# A search among nitrogen-doped crystals that contain carbon for a chosen substitution energy

In this section I look among 14 nitrogen-doped crystals that contain carbon for one whose substitution energy is 0.716 eV, to within 0.100 eV. Each candidate was calculated in turn with PBE, using VASP 6.6.1.

From earlier calculations, the change in volume per atom of each candidate is already known. I list these values in the following table.

```
candidate   crystal structure                                                                 defect  change in volume (%)
Nb2C                CdI2 type                                              N-doped, cell of 27 atoms                −0.309
YTaC2                    R-3m                                              N-doped, cell of 28 atoms                −0.411
TaSiC2                    R3m                                              N-doped, cell of 28 atoms                −0.787
Si5SnC6                    R3                                              N-doped, cell of 24 atoms                −0.003
TiTa2C3                  C2/m  N-doped, −0.75% biaxial strain in the (11-20) plane, cell of 24 atoms                −0.072
Si5GeC6                  P3m1                                              N-doped, cell of 48 atoms                −0.228
Al2CS                     R3m      N-doped, −2% biaxial strain in the (0001) plane, cell of 28 atoms                −0.766
Ta2NbC3                I4/mmm                                              N-doped, cell of 30 atoms                −0.217
ZrNb3Si2C6               P3m1                                              N-doped, cell of 36 atoms                −0.505
Si4GeSnC4                P3m1                                              N-doped, cell of 30 atoms                −0.186
NbAlWC                  P-6m2                                              N-doped, cell of 32 atoms                −0.318
SrHfCO                    R3m                                              N-doped, cell of 28 atoms                 0.055
HfNbC2                  P-6m2                                              N-doped, cell of 36 atoms                −0.279
Si3GeSnC3                P3m1                                              N-doped, cell of 32 atoms                 0.250
```

For nitrogen-doped crystals that contain carbon, previous results indicate that the substitution energy is mostly higher when the change in volume per atom is larger. This tells me which candidate to take next. For N-doped SrHfCO, the first candidate, I obtain 3.906 eV. Since the value exceeds the target, the next candidate should have a smaller change in volume per atom. I chose N-doped ZrNb3Si2C6 (−0.505 %) and obtained −1.005 eV. A straight line through the last two results puts the target at a change in volume per atom of about −0.309 %. Of the remaining candidates, N-doped Nb2C comes nearest, at −0.309 %, and it gives −1.099 eV. Against the tendency I had assumed, N-doped Nb2C moves the value away from the target. This shows that the change in volume per atom does not determine everything. The search continues. Since the value falls short of the target, the next candidate should have a larger change in volume per atom. I chose N-doped Si5SnC6 (−0.003 %) and obtained 0.772 eV. This crystal is the one sought, and four runs were enough to find it.